Calculations with rev-vdW-DF2 in VASP are used to find the biaxial strain in the (0001) plane at which the volume per atom of VMnBr2N2 (P-6m2) comes to 17.38 Å³, within 0.02 Å³. The choice is limited to -0.75, 0, +0.75 and +1.5 %, since these are the only settings at which runs can be made.

The result of the first run, at 0 %, is 17.21 Å³.

It is known that stretching a crystal usually gives it more volume. As the value obtained so far is too low, the search moves to +1.5 %, and the result there is 17.50 Å³.

A linear estimate from the last two results places the target near +0.88 %, so the next run is at +0.75 %, the closest setting. It gives 17.37 Å³.

This is close enough to the target to fall within the tolerance, and the search finishes with three runs.